### Biaxial strain in the (010) plane as a control on the mean nearest-neighbour distance of Si2GeC (Cm)

Goal: a mean nearest-neighbour distance of 2.0539 Å for Si2GeC (Cm), within 0.0020 Å, by choice of biaxial strain in the (010) plane. The runs are done with PBEsol in CP2K. Only the settings -2, -1, 0, +1 and +2 % are available for runs.

The search begins at 0 %, with a result of 2.0457 Å. So far the result is too low. We know that stretching a crystal usually moves its atoms apart. This points to +2 % as the next setting, which gives 2.0608 Å. A straight line through the last two runs reaches the target at about +1.1 %. The nearest available setting is +1 %, which gives 2.0529 Å. The result lies within the tolerance, and the target of 2.0539 Å is met after three runs.